Target: a mean nearest-neighbour distance of 2.2054 Å for TaNbC2 (R-3m), within 0.0030 Å. The setting varied is biaxial strain in the (0001) plane, and each run uses PBE in the unnamed code. No settings other than -3, -1.5, 0, +1.5 and +3 % are available for calculation.

The search starts at +3 %, which gives 2.2649 Å.

The value so far is too high. Since stretching a crystal usually moves its atoms apart, the next setting is +1.5 %, which gives 2.2495 Å.

A linear estimate from the last two runs puts the target near −2.8 %. The closest setting available, −3 %, gives 2.2073 Å.

The run at −3 % gives 2.2073 Å, which meets the target of 2.2054 Å.